The task is to find the biaxial strain in the (100) plane at which InB2N3 (Cmc2_1) has a strain normal to the plane of 0.647 %, to within 0.060 %. The calculations use r2SCAN in the unnamed plane-wave code. We can only run the calculation at the following settings: -1.5, -0.75, +0.75 and +1.5 %.

The starting run at +1.5 % comes out at -0.547 %. At this point the value is too low. Recall that a crystal that is stretched in a plane usually gets thinner across it. Following this, we move to -0.75 %, which gives 0.296 %. Drawing a straight line through the last two points, we expect the target at about -1.69 %. At -1.5 %, the nearest setting we can use, the result is 0.625 %. This matches the target of 0.647 % within the tolerance, so the search stops after three runs.